Screening crystals of space group R-3m that contain platinum for a target maximum zone-centre phonon frequency without LO shift

Goal: a maximum zone-centre phonon frequency without LO shift of 321 cm⁻¹, within 3 cm⁻¹, among 10 crystals of space group R-3m that contain platinum. Candidates are run singly with EAM in LAMMPS 22 Jul 2025.

For each candidate, the bulk modulus is available from earlier calculations. The values are as follows.

| candidate | bulk modulus (GPa) |
|---|---|
| Fe3Ni4Pt | 172.28 |
| NiAgPt2 | 189.23 |
| Fe6CoPt | 212.65 |
| Cu4Pt | 137.64 |
| PdPt3 | 272.76 |
| Pd5Pt3 | 256.81 |
| FeCo2Pt4 | 233.39 |
| Ni2PdPt | 177.76 |
| Al2Ni5Pt | 141.72 |
| Ni6Pt | 178.80 |

In earlier results for crystals of space group R-3m that contain platinum, the bulk modulus and the maximum zone-centre phonon frequency without LO shift mostly move in opposite directions. A candidate with a higher bulk modulus is therefore expected to have a lower maximum zone-centre phonon frequency without LO shift.

The first candidate is Fe6CoPt, with a maximum zone-centre phonon frequency without LO shift of 291 cm⁻¹. Ni6Pt follows, chosen for its lower bulk modulus of 178.80 GPa. Result: 310 cm⁻¹. A straight-line estimate gives a bulk modulus of about 159.20 GPa. Of the remaining candidates, Fe3Ni4Pt at 172.28 GPa is nearest. Result: 302 cm⁻¹. For Fe3Ni4Pt, the result departs from the target despite its bulk modulus. The search goes on. To raise the value, Al2Ni5Pt (bulk modulus 141.72 GPa, so lower) is tried: 321 cm⁻¹. The target is met by Al2Ni5Pt: 321 cm⁻¹.